This entry searches 9 crystals that contain calcium for a density of states near the Fermi level of 0.11 states/eV per atom, allowing a deviation of 0.02 states/eV per atom. Each candidate is calculated separately with LAK in VASP. Before these calculations, the structures were relaxed with a different method, PBE. The candidates, together with their known mean atomic mass, are as follows:

| candidate | mean atomic mass (u) |
|---|---|
| SrCaTiRuO6 (P4mm) | 37.3 |
| Ca2TaFeO6 (P4/mmm) | 41.3 |
| CaCdSn2 (P4/mmm) | 97.5 |
| CaHgSn2 (P4/mmm) | 119.5 |
| CaCuTeO (Pmmm) | 61.8 |
| Ca2TiSbO6 (P4/mmm) | 34.6 |
| Ca2InAuO4 (P4/mmm) | 57.0 |
| CaMn5Ir2 (Amm2) | 87.4 |
| CaZnSn2 (P4/mmm) | 85.7 |

Within crystals that contain calcium, earlier calculations show that a higher density of states near the Fermi level mostly accompanies a higher mean atomic mass. Candidates are chosen with this in mind. CaCuTeO is calculated first and gives 0.34 states/eV per atom. As the result exceeds the target, the next candidate should have a lower mean atomic mass. SrCaTiRuO6, with 37.3 u, gives 0.11 states/eV per atom. This crystal is the one sought, and the search concludes after two runs.